**Search for a target effective electron mass among crystals of space group R-3m**

The question is which of 10 crystals of space group R-3m has an effective electron mass of 1.4 mₑ, within 0.1 mₑ. The effective electron mass is calculated for one candidate at a time with r2SCAN+rVV10 in VASP 6.6.1. Prior to these calculations, the structures had been relaxed with r2SCAN.

Earlier calculations provide the band gap for every candidate. These values are given in the following table.

```
candidate   band gap (eV)
Rb2LiLuCl6          5.819
Sc5Al3N8            0.796
ZnGeO2              0.643
Ge5SnN8             1.813
Cs2LiLuCl6          5.851
SnSiO4              3.500
Sn2SeO3             2.057
K2LiLuCl6           5.670
MgNiO2              2.495
Al2CO               1.186
```

Earlier results show a trend for crystals of space group R-3m: those with a larger band gap mostly have a larger effective electron mass. Candidates are chosen with this in mind. The first calculation concerns Al2CO. Its effective electron mass comes out at 0.3 mₑ. The result lies below the target. Moving to a larger band gap, the next candidate is Cs2LiLuCl6 (5.851 eV), which gives 1.4 mₑ. This crystal is therefore the one sought, and the search ends here.